One at a time, 13 crystals of space group P3m1 are calculated with PET-OMat-S in UPET until one has a maximum zone-centre phonon frequency without LO shift of 564.4 cm⁻¹, within 10.0 cm⁻¹. For each candidate, the volume per atom is known from earlier calculations:

```
candidate,volume per atom (Å³)
MnCrGeP,13.00
Ta2CrRuN4,12.27
MnCdSe2,27.77
TaRuCN,10.75
In8Sb3As4N,30.42
ZrHfCr4N6,9.88
AlGa2Sb3,30.08
PdPt2Mo3Si3,17.53
CoNiPBr,18.34
Mg2Hg2SeS3,25.90
Ti3Cu5Mo2,14.35
Sc4InBAs6,24.87
Zr2TiMoN4,11.21
```

Among crystals of space group P3m1, a larger volume per atom mostly goes with lower values of maximum zone-centre phonon frequency without LO shift, according to earlier results. The search uses this.

Calculated first, MnCrGeP gives 411.1 cm⁻¹. Too low. Moving to a smaller volume per atom, the next candidate is ZrHfCr4N6 (9.88 Å³), which yields 569.2 cm⁻¹. The search therefore ends here with the crystal sought.